At which share of Ti replaced by Hf does the volume per atom of Ti3VO8 (C2/m) reach 10.21 Å³, within 0.08 Å³? We answer this with PBEsol calculations in the unnamed plane-wave code. Settings available for runs: 0, 33.3, 66.7 and 100 %. Intermediate values are not covered.

Starting at 66.7 %, the result is 11.20 Å³. Too high, but one run alone gives no direction. A second run at 0 % gives 10.16 Å³. This is within the tolerance, so the search ends.